Calculations with MACE-MPA-0+D3(BJ) in MACE 0.3.16 are carried out on 9 crystals of four elements, one at a time, to find one with a formation energy of -0.50 eV/atom, within 0.10 eV/atom.

Earlier calculations provide the mean nearest-neighbour distance for every candidate, as summarised in the following table.

| candidate | structure | mean nearest-neighbour distance (Å) |
|---|---|---|
| Al6Ga2Te3Se5 | Pm | 2.493 |
| Ba2TiSiO6 | Fm-3m | 2.061 |
| ZnCd2Te2S | P3m1 | 2.639 |
| La4SeSO12 | C2 | 1.936 |
| ZnAl2SnN4 | Pm | 1.931 |
| Y2GaInN4 | R3m | 2.306 |
| TiSn3Se5S3 | P3m1 | 2.608 |
| LaZrNO2 | I2_12_12_1 | 2.187 |
| Sr2TiSnO6 | I4/m | 2.101 |

Previous calculations on crystals of four elements show a tendency for the formation energy to be higher when the mean nearest-neighbour distance is larger. This tendency informs the choice of the next candidate.

1. The search begins with ZnAl2SnN4. Its formation energy is calculated to be -0.76 eV/atom.
2. As the result is too low, a candidate with a larger mean nearest-neighbour distance is taken next. For La4SeSO12 (1.936 Å), the calculation gives -2.83 eV/atom.
3. The result for La4SeSO12 moved away from the target, contrary to the rule of thumb, which shows that the mean nearest-neighbour distance is not the only factor. The search continues. As the result is too low, a candidate with a larger mean nearest-neighbour distance is taken next. For Al6Ga2Te3Se5 (2.493 Å), the calculation gives -0.51 eV/atom.

This crystal is therefore the one sought, and the search ends after three runs.